**Tuning the uniaxial stress of AlBP2 (P3m1) by strain along [1-100] under uniaxial stress**

Calculations (r2SCAN, VASP) are used to find at which strain along [1-100] under uniaxial stress the uniaxial stress of AlBP2 (P3m1) equals 5.67 GPa, to within 0.60 GPa. Runs are possible only at the following settings: -3, -1.5, +1.5 and +3 %.

Run 1, at −1.5 %: −2.98 GPa. Because more stretching needs more tensile stress, and the value obtained so far is too low, the search was moved to +3 %. This run gave 5.33 GPa. Result accepted: +3 % gives 5.33 GPa, after two runs in all.